**Choice of strain along [110] under uniaxial stress for a target transverse strain in SrHfO3 (I4/mcm)**

Problem: at which strain along [110] under uniaxial stress does the transverse strain of SrHfO3 (I4/mcm) reach 0.285 %, within 0.030 %? Calculations with LDA in SIESTA answer this. Admissible settings: -1.5, -0.75, +0.75 and +1.5 %. No intermediate values can be computed.

Starting at +0.75 % gives −0.130 %.

The last result is too low, and a crystal that is stretched in one direction usually shrinks across it. Accordingly, −1.5 % is tried next. It yields 0.264 %.

The tolerance is met, so no further run is needed.